You vary the pressure for Sr2ZrNbO6 (P4/mmm) until its lattice parameter c comes to 8.0901 Å within 0.0100 Å. The calculations run in VASP with r2SCAN. For this task, you pick your runs from 0, 4, 8 and 16 GPa and from nothing else.

The first run, at 0 GPa, gives 8.2005 Å. The current value is too high. From physics we know that pressure usually shortens the lattice parameters, so 8 GPa is the sensible next choice. It yields 8.0883 Å. This lies within the tolerance, so the search stops. If you interpolate between the runs, you get about 7.87 GPa for exactly 8.0901 Å.